### Finding the biaxial strain in the (001) plane that gives Si (diamond) the desired volume per atom

This section follows a search for the biaxial strain in the (001) plane that brings the volume per atom of Si (diamond) to 19.983 Å³, with a tolerance of 0.060 Å³, based on PET-OMat-S runs in UPET 0.3.1. Runs are available at -3.6, -2.4, -1.2 and 0 % and at no other settings, which means the setting in question can only be one of these.

The initial run is made at 0 % and gives 20.422 Å³. It is known that stretching a crystal usually gives it more volume. With the current value too high, this pointed the search toward -1.2 %, and the run there gave 20.104 Å³. The change went the right way but fell short, and a run further along, at -2.4 %, yields 19.779 Å³. The search ended without a setting inside the tolerance. Between the neighbouring settings -2.4 % and -1.2 %, the results bracket 19.983 Å³, yet both miss it by too much. The closest is -1.2 % with 20.104 Å³, while linear interpolation places the target near -1.6 %.